## Search among crystals that contain cadmium for a given maximum zone-centre phonon frequency without LO shift

I am looking for a crystal among 10 crystals that contain cadmium whose maximum zone-centre phonon frequency without LO shift is 337 cm⁻¹, give or take 8 cm⁻¹. Each candidate is calculated separately with PW91 in VASP.

From earlier calculations I already have the volume per atom of every candidate. They are listed here.

| candidate | structure | volume per atom (Å³) |
|---|---|---|
| CdTe | zinc blende | 36.28 |
| HgCdTe2 | P-4m2 | 36.56 |
| Li3Cd | Fm-3m | 18.38 |
| HgCdSe2 | P-4m2 | 30.31 |
| Hf2CdAg | P4mm | 20.88 |
| MgCdTeS | P3m1 | 29.79 |
| CdHgS2 | P-4m2 | 26.55 |
| ZnCdO2 | P-4m2 | 14.50 |
| YCd3 | Fm-3m | 23.22 |
| ZnCdSe2 | P-4m2 | 26.58 |

Earlier results for crystals that contain cadmium show that those with a larger volume per atom mostly have a lower maximum zone-centre phonon frequency without LO shift. This relation guides the choice among the candidates.

Starting with CdHgS2, I obtain a maximum zone-centre phonon frequency without LO shift of 264 cm⁻¹.

The value lies below the target, which points to a smaller volume per atom. The next candidate is Hf2CdAg, with 20.88 Å³, and it yields 154 cm⁻¹.

Contrary to the rule, Hf2CdAg ends up further from the target. Volume per atom does not decide everything, and the search goes on. Since the result is below the target, I picked a crystal with a smaller volume per atom: ZnCdO2, at 14.50 Å³. It gives 476 cm⁻¹.

A linear estimate from the last two results points to a volume per atom near 17.25 Å³. The closest remaining crystal is Li3Cd, at 18.38 Å³, which gives 340 cm⁻¹.

This crystal meets the criterion, so I stopped after four runs.